### Biaxial strain in the (001) plane and the volume per atom of InAlSb2 (P-4m2): locating a target value

Exercise: at which biaxial strain in the (001) plane does the volume per atom of InAlSb2 (P-4m2) reach 33.16 Å³, within 0.04 Å³? We answer this with calculations using PBE in CP2K. A calculation is possible at -2.25, -1.5, -0.75 and 0 %, but at no other setting.

At 0 %, the first calculation gives 33.44 Å³. The value so far is too high. We know that stretching a crystal usually gives it more volume. So the next setting is -1.5 %, on the side this points to. It gives 32.91 Å³. A straight line through the last two runs reaches the target at about -0.79 %. The nearest setting available is -0.75 %. It gives 33.18 Å³. That is within the tolerance, and no further run is needed.